**Finding the biaxial strain in the (10-10) plane that gives CdSe (wurtzite) a chosen band gap**

At what biaxial strain in the (10-10) plane does the band gap of CdSe (wurtzite) come to 1.573 eV, within 0.001 eV? I answered this with HSE06 calculations in VASP. All structures had first been relaxed with r2SCAN, and these relaxed structures were then used for the calculations. For this part of the report, the only settings that could be modelled were -1, 0, +1 and +2 %.

At +1 %, the first calculation gives 1.491 eV.

Since this is too low and a single run gives no direction, a second run followed at 0 %, giving 1.573 eV.

As this falls within the tolerance, no further runs were needed.